The strain along [100] under uniaxial stress at which the volume per atom of CuBiSCl2 (Cmcm) reaches 21.05 Å³, within 0.01 Å³, was sought by calculations at the PET-OMat-S+D3(BJ) level with UPET. For this search, computations are limited to the settings -2, -1, 0, +1 and +2 %.

The search was started at +1 %. The result was 21.21 Å³. So far the result is too high. It is known that stretching a crystal usually gives it more volume. Accordingly, -1 % is chosen as the next setting, and 21.10 Å³ is obtained. Drawing a straight line through the last two points yields about -1.9 % for the target. The next run was therefore performed at -2 %, giving 21.05 Å³. This lies within the tolerance, and the search is ended.